The question here is which of 9 crystals of space group P-4m2 has an effective electron mass of 0.168 mₑ, within 0.020 mₑ. The effective electron mass is calculated with GLLB-SC in GPAW, for one candidate at a time. The crystal structures used here had been relaxed beforehand with PBE. The table below gives the band gap of every candidate, taken from earlier calculations.

| candidate | band gap (eV) |
|---|---|
| ZrHfSe4 | 1.044 |
| ZrHfO4 | 7.397 |
| Zn2SeS | 2.629 |
| Si3GeO8 | 8.179 |
| MgZnTe2 | 2.528 |
| MgZnO2 | 4.195 |
| Al2Ga4Sb3P3 | 0.732 |
| Zn2TeS | 1.694 |
| Zr2HfGeO8 | 2.528 |

Among crystals of space group P-4m2, a larger band gap has mostly gone together with a larger effective electron mass in earlier results. The search makes use of this tendency.

The search starts with Si3GeO8, and the result is 0.659 mₑ.

As the last result is too high, we move to MgZnO2, whose band gap is smaller at 4.195 eV, and obtain 0.347 mₑ.

A straight line through the last two results puts the target at a band gap of about 1.909 eV. Of the candidates left, Zn2TeS comes nearest, with 1.694 eV, and it gives 0.141 mₑ.

This is too low, so a crystal with a larger band gap comes next: MgZnTe2, whose band gap is 2.528 eV. It gives 0.160 mₑ.

With this value inside the tolerance, the crystal in question has been found.